### In search of the right biaxial strain in the (001) plane: the in-plane stress of AlAsO4 (I-4)

Calculations with MACE-MPA-0+D3(BJ), performed in MACE, are used to locate the biaxial strain in the (001) plane at which AlAsO4 (I-4) has an in-plane stress of -0.20 GPa, within 0.05 GPa. Calculations are available only at the following settings: -1.6, -0.8, +0.8 and +1.6 %.

Starting at +0.8 % gives a value of 0.24 GPa. It is well established that more stretching needs more tensile stress. As the current result was too high, the setting -0.8 % was the sensible next choice, and it returned -0.22 GPa. With this result inside the tolerance, the search is complete after two runs.